Using PBEsol in VASP, we searched for the biaxial strain in the (001) plane at which the volume per atom of NbSF2 (P4/mmm) equalled 18.7 Å³ within 0.1 Å³. Calculations were limited to the settings -4.5, -3, -1.5 and 0 %.

The search started with a run at 0 %, which gave 19.2 Å³. At this stage the value was too high. It is known that stretching a crystal usually gives it more volume. The search therefore continued with −1.5 %, and the result was 18.7 Å³. This fell within the tolerance, so the search was complete after two runs.